Thickness of a film with (110) faces and the electron affinity of CdS (zinc blende)

Goal: find the thickness of a film with (110) faces at which the electron affinity of CdS (zinc blende) reaches 4.75 eV, within 0.02 eV. Calculations with LDA in GPAW are used to answer this. Structures were relaxed beforehand with PBEsol. Available settings for the runs: 6.2, 8.3, 10.4 and 12.5 Å, and no others.

At 12.5 Å, the first calculation returns 4.84 eV. With the starting run at the edge of the range and its value too high, all remaining candidates lie on one side. Result for 8.3 Å: 4.66 eV. Results at 8.3 Å and 12.5 Å fall on either side of the target, so the search moves to 10.4 Å, between them, and gets 4.74 eV. Close enough to 4.75 eV. Done after three runs.